**Search for a specified longitudinal speed of sound among crystals of space group P6/mmm**

Calculations with PET-MAD-S 1.6 in UPET 0.3.1 are used to search 13 crystals of space group P6/mmm for a longitudinal speed of sound of 8.61 km/s, within 0.20 km/s. One candidate is calculated at a time. For all candidates, the mean atomic mass is available in advance, as given in the following table.

| candidate | mean atomic mass (u) |
|---|---|
| Zr3NbB8 | 37.75 |
| Li2Ag | 40.58 |
| LiGa2 | 48.80 |
| MoO3 | 35.99 |
| VB2 | 24.19 |
| NbAl2 | 48.96 |
| WS3 | 70.00 |
| WS2O | 65.99 |
| Ti | 47.87 |
| HfAl2 | 77.48 |
| NbB2 | 38.18 |
| YB2 | 36.84 |
| TaB2 | 67.52 |

Among crystals of space group P6/mmm, a higher mean atomic mass has in earlier results mostly gone with a lower longitudinal speed of sound. The choice of candidates is guided accordingly. The initial candidate is LiGa2, which gives 4.19 km/s. The result lies below the target, so VB2 is taken next because of its lower mean atomic mass of 24.19 u. It gives 10.39 km/s. A linear estimate from the last two results places the target near a mean atomic mass of 31.26 u. The closest remaining candidate is MoO3, at 35.99 u. Its result is 8.70 km/s. This is the crystal in question, and no further candidates are examined.